Here the task was to find, among 12 crystals of space group P-6m2 that contain arsenic, a crystal with a mean nearest-neighbour distance of 2.419 Å (tolerance 0.030 Å). We worked through them one by one with SevenNet-0 calculations in SevenNet. We already had the mean atomic mass for each candidate, as the table below shows.

```json
[
  {"candidate": "Mg4CuAs3", "mean atomic mass (u)": 48.19},
  {"candidate": "Pt2SbAs", "mean atomic mass (u)": 146.71},
  {"candidate": "Ba2AuPtAs2", "mean atomic mass (u)": 136.09},
  {"candidate": "KMg4AsO3", "mean atomic mass (u)": 28.80},
  {"candidate": "AlNi4As3", "mean atomic mass (u)": 60.81},
  {"candidate": "La4As2O3", "mean atomic mass (u)": 83.72},
  {"candidate": "Cd2AsF", "mean atomic mass (u)": 79.69},
  {"candidate": "Gd2GaAu2As", "mean atomic mass (u)": 142.18},
  {"candidate": "Ta2AsP", "mean atomic mass (u)": 116.95},
  {"candidate": "Na6BiAs", "mean atomic mass (u)": 52.73},
  {"candidate": "V4AsC2Cl", "mean atomic mass (u)": 42.27},
  {"candidate": "KZn4AsO3", "mean atomic mass (u)": 47.06}
]
```

The choice was guided by earlier results for crystals of space group P-6m2 that contain arsenic, where those with a higher mean atomic mass mostly also had a larger mean nearest-neighbour distance.

We started with Ba2AuPtAs2, which gave 2.889 Å. The value was too high. Next came AlNi4As3, a crystal with a lower mean atomic mass (60.81 u), and it gave 2.410 Å. That result met the target, and we were done after two runs.